I searched for the thickness of a film with (001) faces that gave Fe (bcc) a net spin moment per atom of 2.60 μB within 0.02 μB, calculating each setting with PBE in SIESTA. The crystal structures had been relaxed with PBEsol before these calculations. The set of settings open to calculation was 4.2, 7, 9.8 and 12.5 Å, and nothing else.

Starting at 9.8 Å, I got 2.49 μB.

The value was below the target, but a single run gave no direction, so I tried 7 Å as well. That gave 2.61 μB. The result was within the tolerance, which ended the search after two runs.